# Search among crystals of space group Cmmm for a given volume per atom

Using PBE in the unnamed code, the volume per atom is calculated for candidates from 17 crystals of space group Cmmm in turn until one lies within 0.700 Å³ of 16.355 Å³.

For each candidate, the mean atomic mass is available in advance:

```json
[
  {"candidate": "Sc3H2", "mean atomic mass (u)": 27.4},
  {"candidate": "Se", "mean atomic mass (u)": 79.0},
  {"candidate": "SnBi2O", "mean atomic mass (u)": 138.2},
  {"candidate": "GaAl3N4", "mean atomic mass (u)": 25.8},
  {"candidate": "Hf5C3", "mean atomic mass (u)": 116.1},
  {"candidate": "PdCl4", "mean atomic mass (u)": 49.6},
  {"candidate": "Be2Se", "mean atomic mass (u)": 32.3},
  {"candidate": "GaSb3", "mean atomic mass (u)": 108.8},
  {"candidate": "AlCu3", "mean atomic mass (u)": 54.4},
  {"candidate": "BN", "mean atomic mass (u)": 12.4},
  {"candidate": "Hg", "mean atomic mass (u)": 200.6},
  {"candidate": "La3N2", "mean atomic mass (u)": 88.9},
  {"candidate": "Be2SbP3", "mean atomic mass (u)": 38.8},
  {"candidate": "Ga3B2As", "mean atomic mass (u)": 51.0},
  {"candidate": "Mo3Si", "mean atomic mass (u)": 79.0},
  {"candidate": "MoH3", "mean atomic mass (u)": 24.7},
  {"candidate": "Cr", "mean atomic mass (u)": 52.0}
]
```

Earlier results for crystals of space group Cmmm show that those with a higher mean atomic mass mostly have a larger volume per atom. This guides the choice of the next candidate. The search starts with Be2Se, which gives 13.535 Å³. The result is too low, so the next candidate has a higher mean atomic mass: PdCl4, at 49.6 u. It gives 25.527 Å³. On a linear estimate, the target corresponds to a mean atomic mass of about 36.4 u. Among the candidates not yet tried, Be2SbP3 is closest with 38.8 u. Its result is 16.318 Å³. This crystal is the one that was looked for, and the search ends here.